**Tuning the uniaxial stress of NbWC (P3m1) by strain along [11-20] under uniaxial stress**

At which strain along [11-20] under uniaxial stress does the uniaxial stress of NbWC (P3m1) reach 2.4 GPa, within 0.4 GPa? Calculations with vdW-DF-C09 in SIESTA answer this. Values are available at -1, -0.5, +0.5 and +1 %. Other settings have no entries.

The search begins at -0.5 %, with a result of -2.2 GPa. Because more stretching needs more tensile stress, a value that is too low calls for a move to +0.5 %. The run with +0.5 % gives 2.2 GPa. The result is within the tolerance, so no further run is needed.